A value of the thickness of a film with (010) faces is looked for at which the electron affinity of MgCd2Te2Se (Cm) lies within 0.02 eV of 3.48 eV. The calculations are done in VASP with LAK. The structures were not relaxed in these calculations. They had already been relaxed with r2SCAN. For this question, the settings at which runs can be carried out are 4.5, 6.7, 9 and 11.2 Å, and no others.

The first run is made at 4.5 Å, and a value of 3.26 eV is obtained.

A value that is too low was found at the first setting, which lies at the edge of the available range. All remaining candidates are on one side of it. 6.7 Å is therefore chosen, and the result is 3.49 eV.

The difference from the target, 3.48 eV, is now within the tolerance, so the search can be ended.